Aim: to find which of 11 crystals of space group R3c has a minimum direct gap of 3.18 eV, within 0.10 eV. The minimum direct gap is calculated with PBE in the unnamed plane-wave code, one candidate at a time. Earlier calculations give the following values of volume per atom for the candidates.

```
candidate  volume per atom (Å³)
ScBiO3                    14.10
YGaO3                     11.73
KTaS3                     23.53
Ag3SbS3                   23.76
LiNbS3                    19.67
NaTaS3                    21.65
AlGaO3                     9.37
LiTaO3                    10.83
LiTaS3                    19.36
LiNbO3                    10.90
ScAlO3                    10.04
```

The choice is guided by earlier results for crystals of space group R3c: in most of them, a larger volume per atom is accompanied by a smaller minimum direct gap.

1. Candidate 1: YGaO3. Result: 3.56 eV.
2. This is too high, so a crystal with a larger volume per atom is taken next: ScBiO3, with 14.10 Å³. It gives 3.24 eV.

This crystal meets the target of 3.18 eV, which concludes the search after two runs.